Calculations with GPAW 26.7.0, using HSE06@PBE, are performed candidate by candidate in order to find which of 11 crystals of space group P-4m2 has a minimum direct gap of 4.238 eV, within 0.100 eV. The crystal structures had previously been relaxed with PBE.

The table below gives the mean atomic mass of each candidate, which is known in advance.

| candidate | mean atomic mass (u) |
|---|---|
| YTaO4 | 56 |
| ZrHfSe4 | 98 |
| Cs2Sn2I3Cl3 | 99 |
| NbAlO4 | 31 |
| Cs2Pb2I3Cl3 | 117 |
| Cs2Ge2I3Cl3 | 90 |
| YTaN2F2 | 56 |
| Ba2Zr2N3F3 | 56 |
| MgZnSe2 | 62 |
| HfSiO4 | 45 |
| GaBAs2 | 58 |

Earlier results for crystals of space group P-4m2 show that those with a higher mean atomic mass mostly have a smaller minimum direct gap, and this guides the choice of candidate.

1. The first candidate is ZrHfSe4, whose minimum direct gap comes out at 1.252 eV.
2. As the result falls short of the target, the next candidate should have a lower mean atomic mass. NbAlO4, with 31 u, yields 4.235 eV.

As the value lies within the tolerance of the target, this crystal is the one sought, found after two runs.